**CsPbCl3 (cubic perovskite): share of Cl replaced by I required for a given effective electron mass**

Task: find the share of Cl replaced by I at which the effective electron mass of CsPbCl3 (cubic perovskite) reaches 0.180 mₑ, within 0.004 mₑ. Calculations use r2SCAN in GPAW 26.7.0. Calculations are restricted to the settings 0, 33.3, 66.7 and 100 %.

The first run, at 0 %, gives 0.279 mₑ. With 66.7 %, the next run gives 0.188 mₑ. This follows from the first run, which used the outermost setting and returned a value that was too high, so only one side of the range was left to search.

Correct direction, insufficient step. Continuing to 100 % gives 0.179 mₑ. That meets the target of 0.180 mₑ within the set tolerance, so no further runs are needed.